## Screening crystals of space group R3m for a chosen shear modulus

Which of these 12 crystals of space group R3m has a shear modulus of 15.9 GPa, within 0.6 GPa? To answer that, the candidates were calculated one at a time with Stillinger-Weber in LAMMPS 22 Jul 2025.

From earlier calculations, the mean nearest-neighbour distance of each candidate is already known:

\begin{tabular}{lr}
\hline
candidate & mean nearest-neighbour distance (Å) \\
\hline
Cd3Hg2SeS4 & 2.5386 \\
Zn3CdTe3Se & 2.5701 \\
ZnCd7Te4S4 & 2.5817 \\
Zn4CdTe5 & 2.6520 \\
Cd2Hg6Te6SeS & 2.6757 \\
Zn5Cd2Se7 & 2.4714 \\
Zn2Cd3Te3S2 & 2.5607 \\
Zn4HgSeS4 & 2.3753 \\
ZnCd3TeSe3 & 2.5682 \\
Hg5Te4S & 2.7117 \\
Zn5Cd2Te7 & 2.6586 \\
Zn5Cd2S7 & 2.3585 \\
\hline
\end{tabular}

Earlier results for crystals of space group R3m show that those with a larger mean nearest-neighbour distance mostly have a lower shear modulus. That gives a sensible way to choose which candidate to try. I started with Cd3Hg2SeS4, which gives 31.9 GPa. That is too high, so the next candidate should have a larger mean nearest-neighbour distance: Hg5Te4S, with a mean nearest-neighbour distance of 2.7117 Å. It gives 15.5 GPa. This is close enough to the target of 15.9 GPa, so the search ends here, after two runs.